At what shear strain between [100] and [010] does the band gap of Zr3HfO8 (Pmm2) come to 4.676 eV, within 0.003 eV? To answer this, we carried out r2SCAN calculations with VASP. The setting can take only the values 0, +1.5, +3 and +4.5 %, and no other values were available for the calculations.

Starting at +3 %, we obtain 4.615 eV.

The value is below the target. Since one run alone cannot tell us which way to go, we tried +4.5 % next and obtained 4.527 eV.

A straight line through the last two runs reaches the target at about +2.0 %. The nearest available setting is +1.5 %, which gives 4.668 eV.

Moving in the same direction, but further, to 0 %, gives 4.683 eV.

No available setting meets the tolerance. The results for 0 % and +1.5 %, which are neighbours, bracket the target of 4.676 eV, and of the two, 0 % comes closest with 4.683 eV. Linear interpolation puts the target at about +0.7 %.